Looking through crystals that contain nitrogen for a given minimum direct gap

Among 12 crystals that contain nitrogen, I searched for one with a minimum direct gap of 4.58 eV, to within 0.10 eV, calculating candidates one by one with LAK in VASP. The crystal structures were relaxed beforehand with PBEsol, not with the method used here.

I already have the mean atomic mass for all candidates, as follows.

| candidate | mean atomic mass (u) |
|---|---|
| GaInN2 (P-4m2) | 53.1 |
| Sc2TiN2O2 (P-6m2) | 28.3 |
| Al2InN3 (Immm) | 35.1 |
| AlGa2N3 (C2/c) | 34.7 |
| AlGa2N3 (Immm) | 34.7 |
| YSc2N3 (P-3m1) | 36.8 |
| Sc4InN5 (C2/m) | 36.5 |
| Sc2InN3 (I4/mmm) | 41.1 |
| Sc2AlN3 (Immm) | 26.5 |
| Sc3AlN4 (R-3m) | 27.2 |
| AlB2N3 (I-4m2) | 15.1 |
| Y2In3N5 (R-3m) | 59.2 |

Among crystals that contain nitrogen, a higher mean atomic mass has mostly gone with a smaller minimum direct gap in earlier results, so I let that guide which candidate to try.

1. I start with GaInN2, which gives 1.00 eV.
2. That is too low, so I take a crystal with a lower mean atomic mass: Sc2AlN3, with 26.5 u. It gives 2.28 eV.
3. The result is too low. Next is AlB2N3, whose mean atomic mass is lower at 15.1 u, and it gives 4.57 eV.

I stopped here, since this crystal fits the target of 4.58 eV.